We look for the share of Bi replaced by Ru at which the lattice parameter a of Bi2SeO2 (I4/mmm) reaches 3.886 Å, within 0.001 Å, and answer this with r2SCAN calculations in the unnamed code. We restrict the search to 0, 3.85, 6.25 and 10 %, since the setup allows runs at these settings only.

Our first run uses 10 % and returns 3.878 Å.
At the outermost setting the first run gives a value that is too low. The remaining candidates all lie on one side, and the next run, with 3.85 %, gives 3.886 Å.
The run at 3.85 % gives 3.886 Å and meets the target of 3.886 Å. The search takes two runs.